The task is to find the biaxial strain in the (010) plane for which the volume per atom of Zr2TiPb3O9 (Pm) equals 13.82 Å³, allowing 0.03 Å³. Runs are done with r2SCAN in VASP. Only -1.6, -0.8, 0, +0.8 and +1.6 % can be run, and nothing else is available.

The first calculation, at -0.8 %, comes out at 13.94 Å³.

The result is too high, and stretching a crystal usually gives it more volume. Moved to -1.6 % accordingly, which gives 13.80 Å³.

This is close enough to 13.82 Å³, so the search ends here, after two runs.

The runs, interpolated, would give exactly 13.82 Å³ at about -1.486 %.